In this example we had 14 crystals of the CsCl type and wanted to find one with a maximum zone-centre phonon frequency without LO shift of 135.19 cm⁻¹, within 6.00 cm⁻¹. We calculated the maximum zone-centre phonon frequency without LO shift with PBEsol in VASP, one candidate at a time. For each candidate, the bulk modulus was available from earlier calculations, and we gathered these values into the table below.

```
candidate,bulk modulus (GPa)
RbBr,17.2
KCl,22.1
MnCo,222.3
NbCu,185.5
KBr,18.5
InPd,136.9
GaRh,212.0
MnRh,207.4
CsCl,18.7
CdAg,97.7
VRu,280.7
CsBr,15.8
InPt,162.6
YIn,63.8
```

Among crystals of the CsCl type, a higher bulk modulus had mostly gone together with a higher maximum zone-centre phonon frequency without LO shift in earlier results. This pattern helped us decide which candidate to try.

The search started with GaRh. The calculation gave 193.64 cm⁻¹. Since the value was too high, the next candidate needed a lower bulk modulus. We took CdAg (97.7 GPa), which gave 139.39 cm⁻¹. This crystal met the target of 135.19 cm⁻¹ within the tolerance, so we stopped.